I looked for the biaxial strain in the (11-20) plane at which the median optical transition energy of ZnGeO3 (R-3) reaches 10.77 eV, within 0.02 eV, by calculating it with r2SCAN in VASP 6.6.1. Only -2.25, -1.5, -0.75 and 0 % can be used as settings.

At -2.25 %, the first calculation yields 10.98 eV. First run: an extreme setting, and the value is too high. There is nothing further out in that direction, so the search moves the other way. -1.5 % gives 10.88 eV. Drawing a straight line through the two most recent results puts the target at roughly -0.67 %. The nearest setting I can use is -0.75 %. It gives 10.78 eV. The value is within the tolerance, so the search was complete after three runs.